## Finding a target bulk modulus among crystals of space group C2

This section looks for a bulk modulus of 215 GPa, within 7 GPa, among 11 crystals of space group C2. We compute the bulk modulus of each candidate separately, with PET-OMat-S in UPET 0.3.1.

The following table lists the volume per atom of the candidates. All values come from earlier calculations.

| candidate | volume per atom (Å³) |
|---|---|
| Nb4AsP3 | 16.6 |
| Si3Ge3N8 | 10.7 |
| CdAg2SiSe2S2 | 24.5 |
| Li2AlInW4O16 | 11.4 |
| VCo3NiMo | 11.8 |
| Zn2Ge2AsP3 | 21.2 |
| Al2GaIn2Sb5 | 32.5 |
| Al3GaOs2 | 14.3 |
| Si3GeSn2N8 | 11.8 |
| Tl2CuAgSn4P8 | 25.4 |
| Cs3RbGa4S8 | 32.5 |

In earlier results for crystals of space group C2, the volume per atom and the bulk modulus mostly move in opposite directions. A larger volume per atom thus points to a lower bulk modulus. This guides the choice. We start with Li2AlInW4O16. The calculated bulk modulus is 121 GPa. The value falls short of the target. A smaller volume per atom is called for. Si3Ge3N8 has 10.7 Å³ and gives 216 GPa. This crystal meets the target of 215 GPa. No more candidates need testing.